Runs with PBEsol in Quantum ESPRESSO 7.5 were used to locate the biaxial strain in the (111) plane at which the static permittivity of SrS (rock salt) equals 12.4 to within 0.1. Runs are restricted to the following settings: 0, +1.5, +3 and +4.5 %.

At 0 %, the first calculation gives 11.5.

The first result, taken at the outermost setting, was under the target. The search can only move one way from there, so +1.5 % followed, giving 11.9.

From the last two runs, a linear estimate lands at about +3.4 %. At +3 %, the closest setting available, the result is 12.4.

The value is acceptably close to 12.4, so no further runs are needed.